For PbTiO3 (P4mm), we search for the biaxial strain in the (110) plane that brings the in-plane stress to 3.1 GPa, within 0.3 GPa. Each run uses PBEsol in Quantum ESPRESSO. Only the settings -1.6, -0.8, +0.8 and +1.6 % are available for a run, and the search stays within them.

A first run at -0.8 % returns -1.6 GPa. At this point the value is too low. The next run uses +1.6 %, because more stretching needs more tensile stress, and it gives 2.9 GPa. The search ends here, since the result matches 3.1 GPa within the tolerance.